### Setting strain along [001] under uniaxial stress for a target band gap in AlIn2N3 (Imm2)

This entry seeks the strain along [001] under uniaxial stress at which AlIn2N3 (Imm2) has a band gap of 1.343 eV. A deviation of 0.004 eV is accepted. The runs use LAK in VASP. Relaxation of the structures was done separately, with PBEsol. Runs are available only at the following settings: -3.6, -2.4, -1.2 and 0 %.

Run one is at 0 %. It gives 1.283 eV.

The opening run used the extreme setting at one end. Its value lay below the target. The remaining candidates all lie on one side of it. Of these, −1.2 % comes next. It yields 1.314 eV.

A linear estimate from the last two runs puts the target near −2.3 %. The run is made at −2.4 %, the closest setting. The result is 1.344 eV.

This lies within the tolerance, and the search ends.